Out of 15 films that contain calcium, I want one whose ionisation energy comes to 3.909 eV within 0.200 eV. The calculations use PBE in VASP 6.6.1, and I do them for one candidate at a time.

From earlier calculations I already have the band gap of every candidate. They are listed here.

```
candidate          crystal structure                     film  band gap (eV)
CaO(110)                   rock salt                    5.1 Å           1.36
SrCaH4(100)                   Pmn2_1                    3.7 Å           3.37
CaMg2Sb2(0001)                 P-3m1                   15.2 Å           1.17
SrCaTi2O6(100)                 I-42m                   10.9 Å           2.60
CaGa2P2(11-20)              P6_3/mmc                    3.9 Å           0.67
CaV2O6(010)                     C2/m                    5.5 Å           2.76
Ca2Zn2SeS3(11-20)               P3m1                   10.4 Å           2.26
CaF2(111)                   fluorite                    9.6 Å           6.58
Ca3BN3(110)                   P4/mmm                   12.6 Å           0.74
SrCaTeS(11-20)                   R3m                   11.0 Å           1.66
CaMgZnO3(001)                      –   9 Å, Ca at the surface           1.34
CaZnF4(001)                   I4_1/a                   11.2 Å           4.93
SrCa2Br2F4(110)                    –  10 Å, Br at the surface           4.29
Ca2PbO4(010)                    Pbam                   19.8 Å           1.51
CaZrPN(11-20)                    R3m                    3.5 Å           1.71
```

Among films that contain calcium, a larger band gap has mostly gone with a higher ionisation energy in earlier results, so I chose the next candidate on that basis.

For CaF2(111), the first candidate, I get 8.036 eV. Above the target, so next comes CaV2O6(010), whose band gap is smaller at 2.76 eV. It gives 7.453 eV. Since the result is above the target, I picked a crystal with a smaller band gap: CaGa2P2(11-20), at 0.67 eV. It gives 3.826 eV. The answer is CaGa2P2(11-20), at 3.826 eV, found in three runs.